Here we search for the biaxial strain in the (0001) plane that brings the density of ScInN2 (P3m1) to 5.26 g/cm³ within 0.01 g/cm³, using r2SCAN in GPAW. Keep in mind that runs are possible only at -1.5, -0.75, 0, +0.75 and +1.5 %.

We begin with +1.5 %, which gives 5.19 g/cm³.

The value so far is too low. Since stretching a crystal usually lowers its density, the next run uses +0.75 %, which gives 5.21 g/cm³.

Right direction, not yet far enough. Going on to 0 % gives 5.23 g/cm³.

The last step went the right way but not far enough, so we go further, to −1.5 %. This gives 5.29 g/cm³.

A straight line through the last two runs reaches the target at about −0.75 %. The nearest setting available is −0.75 %, and it gives 5.26 g/cm³.

With this, we are within the tolerance of the target, and no further runs are needed.